This search targets an ionisation energy of 4.9 eV (within 0.1 eV) among 12 films that contain selenium. I calculate candidates one by one with r2SCAN in VASP. The geometries come from an earlier relaxation with PBEsol, not from the method used for the properties. Earlier calculations give the band gap for each candidate, as summarised below.

| candidate | crystal structure | film | band gap (eV) |
|---|---|---|---|
| Si3SeO5(110) | – | 11 Å, Se at the surface | 3.01 |
| Pb5Te3Se2(010) | C2/m | 12.6 Å | 1.19 |
| CdPbSe2(100) | Pmn2_1 | 4.0 Å | 1.35 |
| SnPbTeSe(11-20) | R3m | 8.7 Å | 0.97 |
| Cd5SeS4(100) | Imm2 | 8.3 Å | 2.06 |
| Cd3Se2S(010) | Imm2 | 12.7 Å | 1.71 |
| ScInSeS(11-20) | – | 7 Å, Se at the surface | 1.29 |
| Zn3Hg3Se4S2(100) | – | 11 Å, S at the surface | 1.31 |
| GeSe2(110) | I-42d | 6.1 Å | 1.61 |
| Mg5Zn5Te4Se6(11-20) | – | 10 Å, Te at the surface | 2.81 |
| Pb3TeSe2(010) | P2_1/m | 4.4 Å | 1.65 |
| Hg5Se4S(11-20) | R3m | 6.5 Å | 0.97 |

In earlier results for films that contain selenium, candidates with a larger band gap mostly showed a higher ionisation energy. I choose the next candidate accordingly.

GeSe2(110) is calculated first and gives 5.9 eV. The value lies above the target, so I select SnPbTeSe(11-20), with a smaller band gap of 0.97 eV. I find 4.7 eV. A linear estimate from the last two points gives a band gap of about 1.08 eV. I therefore calculate Pb5Te3Se2(010), with 1.19 eV the closest remaining, and get 4.6 eV. Contrary to the rule of thumb, Pb5Te3Se2(010) lies further from the target, which shows that the band gap alone does not decide the outcome. Since the value is too low, the next candidate should have a larger band gap. I take CdPbSe2(100) (1.35 eV), which yields 5.3 eV. From a linear estimate based on the last two results, I expect the target near a band gap of 1.26 eV. The nearest remaining candidate is ScInSeS(11-20), at 1.29 eV, which yields 4.9 eV. I therefore take this crystal as the one I was looking for, since its result meets the target within the tolerance. In total I made five runs.